We searched among 8 crystals of space group Pmmm that contain ruthenium for one with a volume per atom of 13.4 Å³, within 0.1 Å³, calculating the volume per atom with LDA in VASP for one candidate at a time. As a guide to the search, the table below lists the mean atomic mass of each candidate, which is already known.

| candidate | mean atomic mass (u) |
|---|---|
| TaCoAgRu | 112.21 |
| IrRuWMo | 143.27 |
| TaCoRhRu | 110.97 |
| CoNi4Pt2Ru | 98.12 |
| NbCoRuMo | 87.21 |
| BaCaTiRuO6 | 42.23 |
| TaCoNiRu | 99.91 |
| Al8CuPtRu6 | 67.56 |

Earlier results for crystals of space group Pmmm that contain ruthenium link a higher mean atomic mass to a larger volume per atom in most cases, and this tendency served as a guide in choosing among them.

The search started with TaCoAgRu, whose volume per atom comes out as 13.8 Å³.

This is above the target, so we turned to a crystal with a lower mean atomic mass, namely TaCoNiRu (99.91 u), which gives 12.4 Å³.

A straight line through the last two results puts the target at a mean atomic mass of about 108.70 u. Of those left, TaCoRhRu comes nearest (110.97 u), and it gives 13.2 Å³.

With the aim of reaching 13.4 Å³, the search was guided by a rule that, together with the values computed so far, narrows the mean atomic mass of the wanted crystal to between 110.97 u and 112.21 u. Since no candidate left untried has a mean atomic mass in this window, the search stops at this point. In three runs, the nearest value was 13.2 Å³, found for TaCoRhRu.